The question for Fe2S3 (R-3c) is at which strain along [0001] under uniaxial stress its mean nearest-neighbour distance reaches 2.246 Å, within 0.001 Å. We answer it with r2SCAN calculations in GPAW 26.7.0. It is worth keeping in mind that the runs are limited to a fixed set of settings, namely -3, -1.5, 0, +1.5 and +3 %.

A first calculation at 0 % yields 2.251 Å. As stretching a crystal usually moves its atoms apart, and the present value is too high, the search moves towards -1.5 %. With this setting we obtain 2.248 Å. A linear estimate based on the last two runs places the target at roughly -2.5 %. At -3 %, the closest setting we can use, the result is 2.246 Å. Since this lies within the tolerance, no further runs are needed. In total the search took three runs.